Question: what strain along [11-20] under uniaxial stress gives Ge (P6_3/mmc) a density of 5.193 g/cm³, within 0.004 g/cm³? The runs below use r2SCAN as implemented in VASP 6.6.1. Runs are available at 0, +0.8, +1.6 and +2.4 % and at no other settings.

Run one, at 0 %: 5.273 g/cm³. My current result is too high, and stretching a crystal usually lowers its density. I therefore chose +0.8 % and obtained 5.246 g/cm³. From a straight line through the last two points, the target lies at roughly +2.37 %. I use +2.4 % and get 5.193 g/cm³. The value is close enough to 5.193 g/cm³, so I end the search after three runs.